We determine the thickness of a film with (001) faces at which the minimum direct gap of InCl (Cmcm) reaches 1.80 eV to within 0.02 eV, using PBE calculations in GPAW 26.7.0. Prior to these calculations, all structures were relaxed using r2SCAN. Runs are available exclusively at 6.7, 9, 11.2 and 13.4 Å, and no intermediate settings were examined.

At 9 Å, the first run returns 2.06 eV. With the result too high and only one point available, the trend cannot be inferred, so we also calculate at 11.2 Å, obtaining 1.92 eV. The direction of the last step was correct but its size too small. Continuing to 13.4 Å gives 1.79 eV. The result agrees with 1.80 eV to within the tolerance, so the search ends here, after three runs in total.